What we want is the pressure at which In8Te6SeS (Cmm2) has a volume per atom of 30.68 Å³, give or take 0.20 Å³. To find it, we run r2SCAN calculations in VASP. Our options for the calculation are 0, 1, 2 and 3 GPa. Any answer has to be one of these.

We start at 0 GPa and get 32.06 Å³. With the value too high, and given that pressure lowers the volume per atom, the next setting to try is 2 GPa. It gives 29.69 Å³. A linear estimate from the last two runs points to about 1.2 GPa. Taking the nearest available setting, 1 GPa, we get 30.80 Å³. That is within the tolerance, so we stop.